Selecting from crystals of space group P1 by effective hole mass

Target: an effective hole mass of 3.72 mₑ, within 0.09 mₑ, among 10 crystals of space group P1. Candidates are run one by one with PBE in the unnamed plane-wave code. Known band gap of the candidates, from earlier calculations, is listed below.

\begin{tabular}{lr}
\hline
candidate & band gap (eV) \\
\hline
Si2GeSn3C4 & 0.6 \\
HfSi4PbN8 & 0.9 \\
SiGe2SnO8 & 3.0 \\
Zn3Cd8HgSe10S2 & 0.5 \\
NbVZnCdO7 & 2.9 \\
Al5Ga4In3As12 & 0.6 \\
Zn4SiGe3N8 & 1.8 \\
Ga4Te5S & 0.5 \\
Al2Ga3InP6 & 1.6 \\
TaNbAl2N4O2 & 2.9 \\
\hline
\end{tabular}

Earlier results for crystals of space group P1 show that those with a larger band gap mostly have a larger effective hole mass. This guides the choice here.

Calculated first, TaNbAl2N4O2 has an effective hole mass of 2.29 mₑ.

To bring the value up, SiGe2SnO8 follows, whose band gap of 3.0 eV is larger. Result: 3.77 mₑ.

That matches the target of 3.72 mₑ, so this is the crystal sought. The search ends after two runs.